Search over share of As replaced by P for a wanted Young's modulus of GaAs (zinc blende)

The share of As replaced by P at which the Young's modulus of GaAs (zinc blende) reaches 136 GPa, within 2 GPa, was determined by calculations with PBE+D3(BJ) in SIESTA. Runs can only be carried out at the following settings: 0, 25, 50, 75 and 100 %.

First, a run at 75 % was made, giving 116 GPa. Too low a value was obtained, and one run does not show which way to go. A second run at 25 % gave 113 GPa. Since the value moved away from the target, a run on the other side at 100 % followed and gave 136 GPa. This agrees with the target of 136 GPa within the tolerance. In total, three runs were made.

The runs referred to above are summarised in the following table, in the order in which they were performed.

```json
[
  {"share replaced (%)": 75, "Young's modulus (GPa)": 116},
  {"share replaced (%)": 25, "Young's modulus (GPa)": 113},
  {"share replaced (%)": 100, "Young's modulus (GPa)": 136}
]
```